## Matching a target Young's modulus among crystals of space group P6_3mc that contain antimony

Using PBEsol in VASP, we calculate the Young's modulus of 12 crystals of space group P6_3mc that contain antimony one after another until one reaches 44.56 GPa within 3.00 GPa.

The table below lists the mean nearest-neighbour distance of each candidate from earlier calculations.

```
candidate  mean nearest-neighbour distance (Å)
NaSnSb                                    3.01
Ga4SbAs3                                  2.48
LiCdSb                                    2.88
CaAlSbO                                   2.14
LiMgSb                                    2.85
Ga4SbP3                                   2.39
Na2LiSb                                   2.92
Ga2InSb3                                  2.68
BeAgSb                                    2.46
Ga4SbN3                                   2.06
KSnSb                                     3.11
BeAuSb                                    2.46
```

Among crystals of space group P6_3mc that contain antimony, a larger mean nearest-neighbour distance mostly goes with a lower Young's modulus in earlier results. We use this trend to choose the next candidate.

1. The first candidate, Ga4SbAs3, gives 94.77 GPa.
2. The value exceeds the target, and we choose NaSnSb, whose mean nearest-neighbour distance is larger at 3.01 Å. It gives 31.97 GPa.
3. Since the result is too low, the next candidate has a smaller mean nearest-neighbour distance. For LiCdSb (2.88 Å), we obtain 43.31 GPa.

The result identifies this crystal as the one sought.